The aim was to identify, among 15 crystals of four elements, a crystal whose bulk modulus is 67.17 GPa to within 7.00 GPa, with each candidate calculated in turn by MACE-MPA-0+D3(BJ) in MACE.

Table entries below give the volume per atom of each candidate as known from earlier calculations.

```
candidate    structure  volume per atom (Å³)
Zn4CdTeSe4        Imm2                24.985
Li2NbVO6           R-3                10.111
TiSn2Se3S3        P3m1                22.504
Mg3ZnSi4As8         P1                22.988
K2LaLuTe4         C2/m                35.311
Ti4Co4Sb3As      P-43m                15.988
GaIn7As2P6          Pm                25.846
InCuI2Br2         P2/m                29.552
GaIn3Cd2O8        R-3m                13.522
Li2TaPO6            R3                 9.544
Li2Mg2CO           R3m                10.932
Ti2SnPbO6       P4/mmm                12.190
Al4GaIn5P10         Pm                22.925
K2LaScTe4         C2/m                34.433
HfPtSe2S2           Pm                21.616
```

Earlier results for crystals of four elements show that those with a larger volume per atom mostly have a lower bulk modulus. This guides the choice among the candidates. We began with Ti2SnPbO6, whose bulk modulus comes out as 193.10 GPa. Being too high, this led us to a candidate with a larger volume per atom, namely InCuI2Br2 (29.552 Å³), for which the calculation gives 17.09 GPa. A linear estimate from the last two results places the target near a volume per atom of 24.612 Å³. The closest remaining candidate is Zn4CdTeSe4, with 24.985 Å³. It gives 56.58 GPa. On a linear estimate from the two most recent results, the target corresponds to a volume per atom near 23.760 Å³. The closest remaining candidate is Mg3ZnSi4As8, at 22.988 Å³. Its result is 70.37 GPa. This matches the target of 67.17 GPa within the tolerance, so this crystal is the one in question.